The target is a mean nearest-neighbour distance of 2.467 Å for GaIn2P3 (Imm2), with a tolerance of 0.002 Å. Runs with MACE-MPA-0 in MACE 0.3.16 are made at different values of the share of P replaced by As until it is met. Calculations are available only at 0, 16.7, 50, 83.3 and 100 %.

The first setting tried is 83.3 %. It gives 2.532 Å.

Since the value is too high and one run gives no trend, a further run follows at 100 %. It gives 2.563 Å.

Fitting a straight line through the last two runs suggests about 48 %. At 50 %, the nearest available setting, the value is 2.494 Å.

Drawing a straight line through the two latest points places the target near 30 %. The run is made at 16.7 %, the nearest available setting, and gives 2.467 Å.

This lies within the tolerance of the target, and the search ends.

The table below lists all runs described above. They appear in the order in which they were made.

| share replaced (%) | mean nearest-neighbour distance (Å) |
|---|---|
| 83.3 | 2.532 |
| 100 | 2.563 |
| 50 | 2.494 |
| 16.7 | 2.467 |